For LaAlO3 (cubic perovskite), we want a maximum zone-centre phonon frequency without LO shift of 748.59 cm⁻¹ (within 3.00 cm⁻¹) and ask which pressure gives it. Calculations with r2SCAN+D4 in VASP 6.6.1 were used to find out. Our choice was restricted to the settings we could actually run, which were 0, 3, 6, 9 and 12 GPa.

At 0 GPa, the result is 682.21 cm⁻¹. The value from the first run, at the extreme setting, was too low. With only one direction left to go, we moved on to 3 GPa. This run gave 699.96 cm⁻¹.

A linear estimate based on the last two runs gives about 11.2 GPa. We ran 12 GPa, as close to that as possible, and obtained 750.01 cm⁻¹. This meets the target of 748.59 cm⁻¹ within the tolerance, which ends the search.